**A crystal with the wanted band gap among crystals that contain aluminium**

Which of 8 crystals that contain aluminium has a band gap of 2.50 eV, within 0.06 eV? We calculate the band gap for one candidate at a time, with sX-LDA in VASP 6.6.1. The crystal structures were relaxed beforehand with HSE06.

Known mean atomic masses of the candidates:

```
candidate          mean atomic mass (u)
Al3GaAg4S8 (C2)                   52.41
Al2Ru (Fddd)                      51.68
ZnAl4As4Se (R3m)                  55.20
AlGaAg2S4 (I-4)                   55.09
AlBN2 (R3m)                       16.45
AlAgS2 (I-42d)                    49.74
AlGa3Ag4S8 (C2)                   57.76
Sr3Al2O6 (I4/mmm)                 37.53
```

In earlier results for crystals that contain aluminium, the band gap is mostly smaller where the mean atomic mass is higher. This is used to pick candidates. Starting with AlAgS2, we obtain a band gap of 2.88 eV. Above target. The next candidate, AlGaAg2S4, has a higher mean atomic mass of 55.09 u and gives 2.49 eV. The target of 2.50 eV is met, and the search ends with this crystal.